This study searches among 9 crystals of space group Fm-3m that contain oxygen for one with a density of 7.3 g/cm³, to within 0.1 g/cm³, calculating candidates one by one with PBEsol in VASP 6.6.1.

The following table lists the candidates together with their known mean atomic mass.

```
candidate  mean atomic mass (u)
Ba2NbFeO6                 51.94
BaSrV2O6                  42.28
ScTaSn2O6                 55.93
ZrNbPb2O6                 69.45
Na2NbVO6                  28.58
LaYAl2O6                  37.78
Sr2TiGeO6                 39.17
Rb2BiAsO6                 55.08
Ba2MnMoO6                 52.15
```

Previous work on crystals of space group Fm-3m that contain oxygen indicates that a higher mean atomic mass usually accompanies a higher density. This relation helps decide which candidate to try next.

The search starts with Sr2TiGeO6. Its calculated density is 5.7 g/cm³. Since the last result is too low, ScTaSn2O6 is chosen next for its higher mean atomic mass of 55.93 u. The calculation gives 7.0 g/cm³. The value is below the target. The next candidate therefore has a higher mean atomic mass: ZrNbPb2O6, at 69.45 u, gives 8.4 g/cm³. No untried candidate has a mean atomic mass between 55.93 u and 69.45 u, which is the range that the results and the search rule point to. The nearest value found was 7.0 g/cm³, for ScTaSn2O6. For this reason the search is closed without a match.